A search among crystals that contain gallium for a given shortest interatomic distance

This search looks among 13 crystals that contain gallium for one with a shortest interatomic distance of 2.420 Å, within 0.030 Å. Candidates are calculated one by one with PBE in the unnamed code. The candidates and their known mean atomic masses are listed below.

| candidate | mean atomic mass (u) |
|---|---|
| Ga2O3 (Cc) | 37.49 |
| GaN (Pm-3n) | 41.87 |
| GaAs (zinc blende) | 72.32 |
| GaN (P4_2/mnm) | 41.87 |
| CdGa2Se4 (I-4) | 81.11 |
| GaAs (rock salt) | 72.32 |
| GaCuSe2 (chalcopyrite) | 72.80 |
| Ga2O3 (corundum) | 37.49 |
| GaN (P6_422) | 41.87 |
| Ga2Pt (cubic Laves) | 111.51 |
| Ga2O3 (C2/m) | 37.49 |
| GaN (Pnma) | 41.87 |
| GaN (CsCl type) | 41.87 |

Earlier results for crystals that contain gallium show a trend. Those with a higher mean atomic mass mostly have a larger shortest interatomic distance. We use this to guide the choice. First, GaN (Pnma) is calculated. The result is 1.901 Å. The result is below the target. The next choice is CdGa2Se4, with a higher mean atomic mass of 81.11 u. It gives 2.455 Å. A linear estimate from the last two results gives a mean atomic mass of about 78.63 u. The closest remaining candidate is GaCuSe2, at 72.80 u. It gives 2.430 Å. This crystal meets the target. The search took three runs.